# Search over biaxial strain in the (0001) plane for a wanted density of states near the Fermi level of Fe2Co2Ni (R3m)

At which biaxial strain in the (0001) plane does the density of states near the Fermi level of Fe2Co2Ni (R3m) come to 0.972 states/eV per atom, within 0.005 states/eV per atom? Calculations with PBE, run in VASP, are used to settle this. No runs can be made between the listed settings, which are -4.5, -3, -1.5 and 0 %.

The initial run is made at 0 % and returns 0.957 states/eV per atom. With the starting setting at the edge of what is available and its result below the target, the search can only proceed in one direction. It moves to −3 %, where the calculation returns 1.041 states/eV per atom. The runs at −3 % and 0 % fall on either side of the target, so −1.5 % is tried between them, giving 0.970 states/eV per atom. This meets the target of 0.972 states/eV per atom: at −1.5 % the value is 0.970 states/eV per atom, after three runs in total.